This search goes through 10 crystals of space group P2_1/m that contain silicon to find one with a density of states near the Fermi level of 0.29 states/eV per atom, within 0.01 states/eV per atom. The density of states near the Fermi level is calculated with PBEsol in GPAW, one candidate at a time. The structures used here were relaxed beforehand with a different method, PBE.

Before starting, here is the mean atomic mass of each candidate, which is already known.

| candidate | mean atomic mass (u) |
|---|---|
| Pt2SiGe | 122.7 |
| CoNiSiGe | 54.6 |
| Pd2SiGe | 78.4 |
| TiTaSi2 | 71.2 |
| HfTiSi2 | 70.6 |
| NiPdSi2 | 55.3 |
| NiIrSiGe | 87.9 |
| NiMoSiGe | 63.8 |
| TiVSi2 | 38.7 |
| Ni2SiGe | 54.5 |

What do earlier results for crystals of space group P2_1/m that contain silicon tell us? Mostly, a higher mean atomic mass goes together with a lower density of states near the Fermi level, and we will let this guide the choice.

The first candidate is TiTaSi2, and its density of states near the Fermi level comes out as 0.53 states/eV per atom.

That is too high, so next is a crystal with a higher mean atomic mass: NiIrSiGe, at 87.9 u. It gives 0.29 states/eV per atom.

That value is close enough to the target of 0.29 states/eV per atom, and this crystal is the one the search was after. It took two runs.